**Target mean nearest-neighbour distance of Ni4Si3Ge (R3): scan over shear strain between [11-20] and [0001]**

The question was at which shear strain between [11-20] and [0001] the mean nearest-neighbour distance of Ni4Si3Ge (R3) would come to 2.371 Å, with a tolerance of 0.001 Å. Calculations with MACE-MPA-0 in MACE were used to answer it. The available settings were 0, +1.2, +2.4 and +3.6 %, and no runs were made at other values.

A first run was made at 0 %. It gave 2.373 Å. The opening run sat at one end of the range of settings, and its result was too high. That left settings on one side only, and the run at +2.4 % that followed gave 2.366 Å. A straight line through the last two runs reached the target at about +0.7 %. The nearest available setting was +1.2 %, which gave 2.371 Å. That result was close enough to 2.371 Å, so the search stopped after three runs.